Reaching a wanted lattice parameter c in GaAlAs2 (P3m1) by adjusting the pressure

The question for GaAlAs2 (P3m1) is this: at which pressure does its lattice parameter c come to 13.275 Å, within 0.006 Å? Calculations with PBE in VASP 6.6.1 will tell us. The only settings at which we can run the calculation are 0, 0.5, 1, 1.5 and 2 GPa.

The first run, at 0 GPa, gives 13.320 Å. So far the result is too high. Physics tells us that pressure usually shortens the lattice parameters, and following that hint we move to 1 GPa, where the value comes out at 13.254 Å. A linear estimate from the last two runs places the target near 0.68 GPa. The nearest setting we can use is 0.5 GPa, and there the calculation gives 13.286 Å. The neighbouring settings 0.5 GPa and 1 GPa give results on either side of the target of 13.275 Å, yet neither falls within the tolerance. The closer of the two is 0.5 GPa, with 13.286 Å, and a straight line between the two results would reach the target at about 0.67 GPa.